The task was to find which of 16 crystals of four elements had a band gap of 4.8 eV, within 0.3 eV. The band gap was calculated with HSE06 in VASP for one candidate at a time. All structures used here had first been relaxed with PBEsol.

The known mean atomic mass of each candidate is given below.

| candidate | mean atomic mass (u) |
|---|---|
| ScAl6GaN8 (F-43m) | 24 |
| MnSbSe2I (C2/m) | 92 |
| TiMoN2O2 (C2/m) | 34 |
| CaCu2GeTe4 (Aem2) | 94 |
| BaSr2Ti3O9 (P4/mmm) | 40 |
| Ca2ZrPbO6 (Fm-3m) | 47 |
| Ca6As2Br3Cl3 (Pmmm) | 53 |
| Pb4TeSe2S (P4mm) | 143 |
| Zn3PbSe2S2 (Cmm2) | 78 |
| Ba3TiMoO8 (R3m) | 53 |
| CsHClF (Ima2) | 47 |
| In3Ag3TeSe5 (Cm) | 99 |
| CsTlSnF6 (P3m1) | 63 |
| ZnPb4TeSe4 (P3m1) | 134 |
| In2AgAuS4 (P222_1) | 83 |
| GaBPN (P3m1) | 31 |

Previous results for crystals of four elements pointed to a smaller band gap in those with a higher mean atomic mass, and this served as the guide for the search. The calculation for the first candidate, In3Ag3TeSe5, gave 0.0 eV. With the result too low, we chose ScAl6GaN8, whose mean atomic mass of 24 u was lower. Its calculation gave 4.6 eV. This crystal met the requirement, and no further candidates were checked.